### Screening films with (110) faces for a chosen electron affinity

Goal: among 14 films with (110) faces, find one whose electron affinity is 3.129 eV within 0.100 eV. Calculations use HSE06 in VASP, one crystal at a time. The structures were relaxed beforehand with PBE. Earlier calculations provide the following values of band gap for the candidates.

```
candidate     crystal structure                    film  band gap (eV)
C(110)                  diamond         3.8 Å, H-capped           3.58
In2AsP(110)                   –  8 Å, As at the surface           1.74
NaBr(110)             rock salt                   8.5 Å           4.82
CdTe(110)           zinc blende                   9.3 Å           2.12
Si(110)                 diamond         5.8 Å, H-capped           2.22
BP(110)             zinc blende                   9.6 Å           1.31
SiC(110)            zinc blende        13.9 Å, H-capped           2.60
CdS(110)            zinc blende                  18.7 Å           2.34
LiInTe2(110)              I-42d                   4.6 Å           2.45
GaSb(110)           zinc blende                   6.6 Å           0.73
InAgSe2(110)              I-42d                  10.9 Å           1.77
Ge(110)                 diamond        18.3 Å, H-capped           0.93
ZnTe(110)           zinc blende                   6.5 Å           2.46
Na2ClF(110)              P4/mmm                  13.3 Å           6.67
```

Earlier results for films with (110) faces show that a larger band gap mostly goes with a smaller electron affinity. This guides the choice.

We calculate GaSb(110) first and get 4.245 eV. Since the result is too high, the next candidate has a larger band gap: CdS(110), at 2.34 eV, giving 4.269 eV. Against the rule of thumb, CdS(110) moves away from the target. The band gap is not all that matters. Since the result is too high, the next candidate has a larger band gap: C(110), at 3.58 eV, giving 0.977 eV. The linear estimate is a band gap of about 2.77 eV. The closest remaining candidate is SiC(110), at 2.60 eV, which gives 3.096 eV. That matches 3.129 eV. The search ends after four runs.